This search goes through 11 crystals that contain phosphorus, calculating the volume per atom of each in turn with PET-MAD-S 1.6+D3(BJ) in UPET, until one reaches 22.1 Å³ within 0.2 Å³. Listed below: the known mean atomic mass of all candidates.

```
candidate	structure	mean atomic mass (u)
In5SbP4	I-4m2	82.0
AlGaAsP	I2_12_12_1	50.7
Al2GaIn2P5	R3m	50.8
Al6SbAsP4	Cm	40.2
BaMg2P2	P-3m1	49.6
SrPbPI	Pmm2	113.2
In5AsP4	R3m	77.3
Al5In3As2P6	C2	50.9
Ga3SbAsP	P3m1	72.8
ScAl2Ga3P6	P3m1	41.2
Sc2BeP2S	P-6m2	32.2
```

For crystals that contain phosphorus, a higher mean atomic mass has mostly gone with a larger volume per atom in earlier results. The choice is guided by that.

A first calculation, for Sc2BeP2S, returns 21.0 Å³.

Below target, so the search moves to a higher mean atomic mass: Al6SbAsP4 at 40.2 u gives 21.9 Å³.

This is the crystal that was looked for. It meets 22.1 Å³, and the search needed two runs.